Using VASP with PBEsol, we calculate the Grüneisen parameter of 13 crystals that contain gallium, one at a time, looking for a value of 2.14 within 0.06.

For each candidate the Debye temperature is known from earlier work, and the values are shown below.

<table>
<tr><th>candidate</th><th>structure</th><th>elastic Debye temperature (K)</th></tr>
<tr><td>Y2ScGaN4</td><td>R-3m</td><td>551.3</td></tr>
<tr><td>GaB2SbAs2</td><td>I-4m2</td><td>452.1</td></tr>
<tr><td>Ga4Sb3P</td><td>P-43m</td><td>281.2</td></tr>
<tr><td>AlGaAg2Te4</td><td>I-4</td><td>190.2</td></tr>
<tr><td>Ga2InSb3</td><td>Imm2</td><td>229.4</td></tr>
<tr><td>Ga4As3P</td><td>P-43m</td><td>354.1</td></tr>
<tr><td>GaIn3N4</td><td>P-4m2</td><td>411.8</td></tr>
<tr><td>Ga3BP4</td><td>P-43m</td><td>507.1</td></tr>
<tr><td>Ga3As2N</td><td>I-4m2</td><td>367.2</td></tr>
<tr><td>GaAl3As4</td><td>P-4m2</td><td>366.1</td></tr>
<tr><td>GaInP2</td><td>R3m</td><td>348.4</td></tr>
<tr><td>AlGa2Sb3</td><td>I-4m2</td><td>263.2</td></tr>
<tr><td>ScAlGa2N4</td><td>Cmmm</td><td>790.9</td></tr>
</table>

Previous work on crystals that contain gallium shows that a higher Debye temperature mostly comes with a larger Grüneisen parameter, which gives us a sensible order in which to try the candidates. First, Ga4Sb3P is calculated, giving a Grüneisen parameter of 0.70. Too low. A higher Debye temperature should help, so ScAlGa2N4 is next, with a Debye temperature of 790.9 K. It gives 2.17. This crystal meets the requirement, so no further candidates need to be checked.